The task in this entry is to find the thickness of a film with (010) faces at which the mean nearest-neighbour distance of NbWCN (Cm) comes to 2.092 Å, with a tolerance of 0.002 Å. I use LDA in the unnamed plane-wave code. For this question I am restricted to runs at 4.4, 5.8, 7.3 and 8.7 Å.

At 4.4 Å the result is 2.053 Å. The first run used a setting at one end of the available range, and its result was too low. Only the settings on one side of it are left, so I run 7.3 Å next. It gives 2.092 Å. This is within the tolerance, so I stop here.